**Identification of a crystal with a specified band gap among crystals of space group Cm that contain nitrogen**

The search concerns which of 13 crystals of space group Cm that contain nitrogen has a band gap of 0.32 eV to within 0.08 eV. Candidates are evaluated one by one using PBEsol in GPAW. The crystal structures had been relaxed beforehand with r2SCAN.

For every candidate, the mean atomic mass is already available and is listed below.

| candidate | mean atomic mass (u) |
|---|---|
| Sc5InN6 | 35.30 |
| AlGaIn4N6 | 53.34 |
| ScAl2In3N6 | 43.95 |
| Ta4Nb2N3 | 105.74 |
| AlGa2In3N6 | 49.58 |
| WMo2N3 | 69.63 |
| AlIn3N4 | 53.43 |
| ScAl2Ga2InN6 | 36.44 |
| Ta5NbC2N4 | 89.81 |
| Ta3NbN4O4 | 62.98 |
| Hf2Ti2CN3 | 63.34 |
| Hf5P2CN2 | 99.44 |
| NbW2CN2 | 83.44 |

The choice of candidates is guided by earlier results for crystals of space group Cm that contain nitrogen, in which those with a higher mean atomic mass mostly show a smaller band gap. Calculation of the first candidate, ScAl2Ga2InN6, gives 1.99 eV. Since this result is too high, a crystal with a higher mean atomic mass is selected next: NbW2CN2, with 83.44 u, which gives 0.00 eV. A linear estimate from the last two results puts the target near a mean atomic mass of 75.88 u. The nearest remaining candidate, WMo2N3, with 69.63 u, yields 0.00 eV. As the result is too low, Hf2Ti2CN3 is calculated next, its mean atomic mass of 63.34 u being lower. It yields 0.00 eV. The value falls short of the target, so a candidate with a lower mean atomic mass is chosen. For AlIn3N4 (53.43 u), 0.37 eV is obtained. This crystal is therefore the one sought, and the search was ended after five runs.